Finding the pressure at which BaTiS3 (P6_3/mmc) reaches the wanted volume per atom

I wanted to find the pressure at which BaTiS3 (P6_3/mmc) has a volume per atom of 22.1 Å³ (tolerance 0.1 Å³), so I ran SevenNet 0.13.0 with SevenNet-0 at several settings. I can't choose the setting freely. The runs can be done at 0, 1.5, 3, 4.5 and 6 GPa and at no other values.

At 0 GPa, the first result was 23.6 Å³.
The value so far was too high. Since pressure lowers the volume per atom, I knew which side to go to, and the next run at 1.5 GPa gave 22.8 Å³.
A straight line through the last two runs reaches the target at about 2.8 GPa. The nearest setting I could use was 3 GPa, and it gave 22.1 Å³.
Close enough to the target, so I stopped here.